Effective hole mass of AlN (wurtzite) as a function of strain along [1-100] under uniaxial stress

The workflow varies the strain along [1-100] under uniaxial stress for AlN (wurtzite). It stops when the calculated effective hole mass is within 0.003 mₑ of 0.663 mₑ. All runs use PBEsol in VASP 6.6.1. The available settings are limited to -3, -1.5, 0, +1.5 and +3 %.

The search starts at 0 %. The result is 0.679 mₑ. The first value exceeds the target. To find the direction, a second run is made at +1.5 %. Its result is 0.670 mₑ. A linear estimate from the last two runs puts the target near +2.7 %. The closest setting that can be used is +3 %. It gives 0.663 mₑ. The result is close enough to the target. The search finishes after three runs.